Finding the biaxial strain in the (001) plane at which Ga2O3 (C2/m) reaches a target band gap

Question: at which biaxial strain in the (001) plane does the band gap of Ga2O3 (C2/m) reach 4.5 eV, within 0.1 eV? Calculations with PBE0@PBE in GPAW answer it. All structures were relaxed with PBEsol before these calculations. Runs are possible only at 0, +1.5, +3 and +4.5 %.

At +3 %, the first result is 4.2 eV. That is too low. One run does not show which way to go, so a second run follows at +4.5 %. It gives 3.9 eV.

A straight line through the last two results puts the target at roughly +1.5 %. At +1.5 %, the nearest setting available, the value is 4.5 eV. The result is close enough to the target of 4.5 eV. The search stops here.